### Finding the biaxial strain in the (110) plane that gives HfTiO4 (I-4m2) a chosen volume per atom

At which biaxial strain in the (110) plane does the volume per atom of HfTiO4 (I-4m2) reach 12.295 Å³, within 0.007 Å³? Calculations with LDA in VASP 6.6.1 answer this. Calculations are available only at the following settings: 0, +0.5, +1 and +1.5 %.

The first run, at +1 %, gives 12.392 Å³. The value so far is too high. Since stretching a crystal usually gives it more volume, the next setting should lie on the side this indicates, so we try +0.5 %. It gives 12.345 Å³.

If we draw a straight line through the last two results, it meets the target near -0.03 %. We run at 0 %, the closest setting available, and obtain 12.296 Å³. This lies close enough to the target, and we stop here.